Calculations with SCAN in GPAW 26.7.0 are used to find the pressure at which the lattice parameter a of CuBSe2 (I-42d) equals 5.22 Å to within 0.01 Å. Runs can only be made at the following settings: 0, 3, 6 and 12 GPa.

The initial calculation is made at 0 GPa and returns 5.27 Å.

Status: the value is too high. It is known that pressure usually shortens the lattice parameters. Setting 3 GPa lies on the side this indicates, and its result is 5.22 Å.

This is within tolerance of the target, and the search ends.